# A search among crystals of space group P2_1 for a target volume per atom

This section searches 10 crystals of space group P2_1 for one whose volume per atom equals 20.45 Å³, allowing a deviation of 0.70 Å³. Each candidate is calculated separately in VASP with PBE.

For all candidates, the mean atomic mass is known in advance and is given below.

```
candidate  mean atomic mass (u)
NaBiP2Se6                  76.8
Zr2TeSO2                   62.4
CsBiP2Se6                  87.8
Cs2GaBSe6                  82.0
ZrTiSiGe                   60.0
WMoO6                      47.0
KBiP2Se6                   78.4
Pd2TeS3                    72.8
HfVO4                      48.9
RbBiP2Se6                  83.0
```

Among crystals of space group P2_1, a higher mean atomic mass has generally been found to accompany a larger volume per atom in earlier results. The selection of candidates is guided accordingly.

As the first candidate, HfVO4 is calculated, yielding a volume per atom of 11.40 Å³. This value is too low, so a crystal with a higher mean atomic mass is considered next: Pd2TeS3, whose mean atomic mass is 72.8 u. It gives 19.03 Å³. Linear estimation from the two latest results indicates a mean atomic mass of about 77.2 u. Of those remaining, NaBiP2Se6 (76.8 u) is the nearest, and it gives 26.86 Å³. Judging from the results and the rule that guided the search, the wanted crystal should have a mean atomic mass between 72.8 u and 76.8 u. Since no untried candidate falls in this range, the search stops at this point. In all, three runs were made. The closest was Pd2TeS3, at 19.03 Å³, compared with a target of 20.45 Å³.